For SnO2 (rutile), we look for the biaxial strain in the (100) plane giving a minimum direct gap of 0.685 eV, accepting results within 0.040 eV. The calculations use PBEsol in SIESTA. No intermediate settings are available, as runs are limited to -3.6, -2.4, -1.2 and 0 %.

The search begins with a run at 0 %. The result is 0.420 eV. With the first run at the limit of the range giving too low a value, the remaining settings all lie on one side of it. Of these, −1.2 % is taken next. The result is 0.686 eV. That is within the tolerance of the target value, and no further runs are needed.